The task is to find the biaxial strain in the (001) plane that brings the maximum zone-centre phonon frequency without LO shift of TiO2 (P4_2/mnm) to 817.40 cm⁻¹ within 3.00 cm⁻¹. To this end, calculations were performed with PBEsol in Quantum ESPRESSO. Calculations can be carried out only at the following settings: -1.2, 0, +1.2 and +2.4 %.

The initial run was made at 0 % and produced 796.07 cm⁻¹.

To determine the direction of change, given that the value is too low, a second run was made at +1.2 %. It produced 774.41 cm⁻¹.

A straight line through the last two runs reaches the target at about −1.2 %. The nearest available setting is −1.2 %, which gave 819.11 cm⁻¹.

This lies within the tolerance of the target, and the search is concluded after three runs.